For GaInAs2 (P-4m2), we search for the pressure that brings the change in volume per atom to -5.217 %, accepting any result within 0.300 %. All runs use LDA in CP2K 2026.2. Runs are available at 1.5, 3, 4.5 and 6 GPa and at no other settings.

At 6 GPa, the starting point, the calculation yields -7.470 %. With the starting setting at the edge of what is available and its result below the target, the search can only proceed in one direction. It moves to 4.5 GPa, where the calculation returns -5.896 %.

Since the last step helped but did not go far enough, we move on in the same direction to 1.5 GPa. The result is -2.149 %. With the target between the values at 1.5 GPa and 4.5 GPa, the next setting is 3 GPa, inside that range, and it yields -4.163 %. We therefore have to stop without a setting that meets the target. The results for 3 GPa and 4.5 GPa bracket the target of -5.217 %, but both miss the tolerance. 4.5 GPa comes closest, giving -5.896 %. A straight line between the two results crosses the target at about 3.9 GPa.